At which thickness of a film with (110) faces does BaTe (rock salt) have a minimum direct gap of 2.14 eV, within 0.05 eV? The calculations below, done with HSE06 in VASP 6.6.1, answer this. The geometries come from a prior relaxation with PBEsol. The available settings for runs are 4.9, 9.8, 14.7 and 19.7 Å, and no others.

I started at 4.9 Å, which gives 3.15 eV. With the first run at the limit of the range giving a value that was too high, every remaining setting lies on one side of it. Next in line was 14.7 Å, which gave 2.11 eV. That is close enough to 2.14 eV, so no further runs are needed.